The aim is to identify which of 16 crystals of space group Cm has a minimum direct gap of 2.65 eV, within 0.10 eV. The minimum direct gap is calculated for one candidate at a time, using SCAN in VASP. The atomic positions and cell parameters were fixed at the result of a preceding relaxation with PBEsol.

The table below gives the known mean atomic mass of every candidate.

```
candidate,mean atomic mass (u)
ScAl2In3N6,44.0
AlGa3Sb4,90.4
Ta3NbO10,56.8
SnPb5Se3S3,124.0
InB2PN2,32.6
Zn2Al3InO8,32.5
Zn4S3O,46.7
Al2GaIn2P5,50.8
ScGa2In3N6,51.1
Cd4HgTe5,128.8
InB2AsN2,39.9
AlIn5As6,87.6
Al2GaIn2Sb5,96.2
Ta2NbSbO10,52.6
SiGe3,61.5
LaY3O6,50.2
```

In earlier results for crystals of space group Cm, those with a higher mean atomic mass have mostly shown a smaller minimum direct gap. The search makes use of this relation when selecting candidates.

1. Zn4S3O is taken as the first candidate. The calculated minimum direct gap is 1.16 eV.
2. As the result is too low, a candidate with a lower mean atomic mass is taken next. For Zn2Al3InO8 (32.5 u), the calculation gives 2.69 eV.

The value agrees with the target of 2.65 eV within the tolerance, so this crystal is the one being looked for.